The question addressed is at which biaxial strain in the (0001) plane the minimum direct gap of YbMg2Sb2 (P-3m1) reaches 1.190 eV, within 0.030 eV. This is answered by PBEsol calculations in VASP 6.6.1. Runs are possible at -1.5, -0.75, 0, +0.75 and +1.5 % and at no other settings.

A first run was made at 0 %, giving 1.349 eV.
As the value is too high and the direction could not yet be judged, a second run was carried out at +1.5 %. A value of 1.058 eV was obtained.
A linear estimate from the last two runs places the target near +0.82 %. The closest available setting is +0.75 %, where 1.205 eV was obtained.
The tolerance is met, so the search is ended here.

All runs described above are listed below in the order in which they were carried out.

| strain (%) | minimum direct gap (eV) |
|---|---|
| 0 | 1.349 |
| 1.5 | 1.058 |
| 0.75 | 1.205 |